**Tuning the density of states near the Fermi level of Co3Ir (P-6m2) by biaxial strain in the (0001) plane**

Calculations with PBEsol in VASP 6.6.1 serve to establish the biaxial strain in the (0001) plane at which Co3Ir (P-6m2) attains a density of states near the Fermi level of 1.232 states/eV per atom, within 0.005 states/eV per atom. The available runs are restricted to the settings -2, -1, 0, +1 and +2 %.

A first calculation at +1 % gives 1.266 states/eV per atom. The result lies above the target. To establish the direction, a second calculation is carried out at -1 %, which yields 1.217 states/eV per atom.

Drawing a straight line through the two most recent results gives about -0.4 % for the target. The run at 0 %, the nearest available setting, gives 1.240 states/eV per atom. The results for -1 % and 0 % enclose the target of 1.232 states/eV per atom, but both miss it by more than the tolerance, and no other setting lies between them. The best available result is 1.240 states/eV per atom, for 0 %. A linear estimate puts the target at about -0.3 %.